# Which biaxial strain in the (001) plane gives Y2Si2O7 (P2_1/c) the wanted density?

For Y2Si2O7 (P2_1/c), the task is to find the biaxial strain in the (001) plane at which the density comes to 4.05 g/cm³, give or take 0.01 g/cm³. The runs were done with PET-OMat-S in UPET. One thing to be aware of is that the setting cannot be varied freely. Runs are possible at -2.25, -1.5, -0.75 and 0 % and at no other values.

I started at 0 %, which gives 3.96 g/cm³. The current result is too low, and stretching a crystal usually lowers its density. Putting those two together, the next setting to try was -1.5 %. It gave 4.02 g/cm³.

If the value changed linearly, the target would be reached near -2.25 %. So the next run is at -2.25 %, the nearest setting available, giving 4.05 g/cm³. This result is within the tolerance, which ends the search.